Which strain along [111] under uniaxial stress gives CaSO4 (F-43m) the uniaxial stress we want?

For CaSO4 (F-43m), which strain along [111] under uniaxial stress gives a uniaxial stress of 0.54 GPa, within 0.05 GPa? I find out by running RPBE calculations in the unnamed code. I can only run the calculations at -2, -1, +1 and +2 %, so the answer must be picked from these settings.

I start at +1 % and get 0.27 GPa. The value so far is too low. Since more stretching needs more tensile stress, I know which side to search on, and I try +2 % next. It gives 0.55 GPa. Close enough: the search finishes here, after two runs in total. An interpolation between the runs gives about +1.96 % for exactly 0.54 GPa.